## Search over biaxial strain in the (001) plane for a chosen maximum zone-centre phonon frequency without LO shift of NaBiBr2F2 (P4mm)

This section searches for the biaxial strain in the (001) plane at which NaBiBr2F2 (P4mm) has a maximum zone-centre phonon frequency without LO shift of 261.04 cm⁻¹, within 0.90 cm⁻¹. The runs use SevenNet-l3i5 in SevenNet 0.13.0. The data set covers -1, 0, +1 and +2 % and no intermediate settings.

A first calculation at +2 % yields 254.70 cm⁻¹. With the first run at an extreme setting and a result below the target, there is no room to go further out. The search continues with +1 % and obtains 258.18 cm⁻¹. The last two runs, joined by a straight line, point to about +0.2 %. The nearest setting available is 0 %, and it gives 262.81 cm⁻¹. The search ends without a match. Results for the neighbouring settings 0 % and +1 % enclose the target of 261.04 cm⁻¹, yet both fall outside the tolerance. Of the two, 0 % comes closest, at 262.81 cm⁻¹. Linear interpolation places the target at about +0.4 %.